We search 11 crystals that contain cadmium for a volume per atom of 18.0 Å³, within 0.6 Å³, calculating one candidate at a time with PBE in the unnamed plane-wave code. The table below gives the known mean atomic mass of every candidate.

| candidate | structure | mean atomic mass (u) |
|---|---|---|
| CdI4 | Pm-3m | 124 |
| CdC3 | P4/mmm | 37 |
| SrCdCl4 | P4/mmm | 57 |
| CdGa2Se4 | I-4 | 81 |
| CdHg3Se4 | P-4m2 | 129 |
| ZnCd2SeS2 | I-4m2 | 72 |
| Zn2Be5Cd2HgTe10 | Cm | 94 |
| Cd4Se | P-4m2 | 106 |
| Cd7S | I-43m | 102 |
| MgCd2SO2 | P-3m1 | 52 |
| CdO3 | P4/nmm | 40 |

Earlier results for crystals that contain cadmium show that those with a higher mean atomic mass mostly have a larger volume per atom. This guides the choice among the candidates.

The calculation for CdC3, the first candidate, gives 11.0 Å³. Too low. The next candidate should have a higher mean atomic mass, so we take SrCdCl4 (57 u). Its result is 26.4 Å³. To lower the result, we choose CdO3, whose mean atomic mass of 40 u is lower. The calculation gives 14.7 Å³. A straight line through the last two results puts the target at a mean atomic mass of about 45 u. Of the remaining candidates, MgCd2SO2 comes nearest, with 52 u, and it gives 17.9 Å³. With a value this close to the target of 18.0 Å³, this crystal is the answer, found after four runs.